### Locating the biaxial strain in the (001) plane at which Nb2CrWN4 (Amm2) reaches a target mean nearest-neighbour distance

For Nb2CrWN4 (Amm2), we search for the biaxial strain in the (001) plane that brings the mean nearest-neighbour distance to 2.159 Å within 0.002 Å. Each run is a PET-OMat-S calculation in UPET. Keep in mind that calculations can be run only at -2, -1, 0, +1 and +2 %, so the answer has to be one of these settings.

Our starting point is 0 %, which gives 2.166 Å. The result so far is too high, and stretching a crystal usually moves its atoms apart. On that basis the search continues with -2 %, which returns 2.147 Å. Drawing a straight line through the last two results, we expect the target at about -0.7 %. The nearest setting we can use is -1 %, and it gives 2.158 Å. This is within the tolerance, so the search ends here.